Goal: find which of 10 single layers comes to an electron affinity of 4.533 eV, within 0.060 eV. I ran WC in Quantum ESPRESSO, one candidate after another. Structure relaxation was done earlier with PBE, and I kept those structures here.

The table below gives the band gap of each candidate, taken from earlier calculations.

| candidate | band gap (eV) |
|---|---|
| CrCl3 | 1.663 |
| VReS4 | 1.142 |
| GeTe | 0.824 |
| Bi3SbTe3Se3 | 0.449 |
| BiSbTe3 | 0.732 |
| PtSe2 | 1.363 |
| As2S3 | 2.237 |
| BiSbS3 | 0.727 |
| PbO | 2.517 |
| As2Se3 | 1.736 |

Among single layers, a larger band gap has mostly gone with a smaller electron affinity in earlier results, so I let that guide which candidate to try. For BiSbS3, the first one I calculated, the electron affinity is 5.287 eV. Too high. I moved to PtSe2, whose band gap is larger at 1.363 eV, and got 4.421 eV. Linear estimate: band gap of about 1.281 eV. Nearest candidate left: VReS4 (1.142 eV), result 4.522 eV. This crystal is the match, and the search is finished after three runs.